**Search over share of Sr replaced by Ca for a target density in SrSi2 (I4_1/amd)**

At which share of Sr replaced by Ca does the density of SrSi2 (I4_1/amd) reach 2.759 g/cm³, within 0.050 g/cm³? Calculations with PET-OMAD-S in UPET answer this. Sampling is restricted to 0, 25, 50, 75 and 100 %, with nothing in between.

At 25 %, the first run gives 3.394 g/cm³. Since the value is too high and a single run cannot tell the direction, 0 % is tried next, giving 3.616 g/cm³. A straight line through the last two runs reaches the target at about 97 %. The nearest available setting, 100 %, gives 2.670 g/cm³. Results at 25 % and 100 % lie on either side of the target. At 75 %, between them, the value is 2.921 g/cm³. Closest to the target of 2.759 g/cm³ is 100 %, at 2.670 g/cm³, but it still lies outside the tolerance, as does the other neighbouring setting. The two settings, 75 % and 100 %, bracket the target. A straight line between their results meets it at about 91 %.

Each run named in the text is listed here, earliest first.

| share replaced (%) | density (g/cm³) |
|---|---|
| 25 | 3.394 |
| 0 | 3.616 |
| 100 | 2.670 |
| 75 | 2.921 |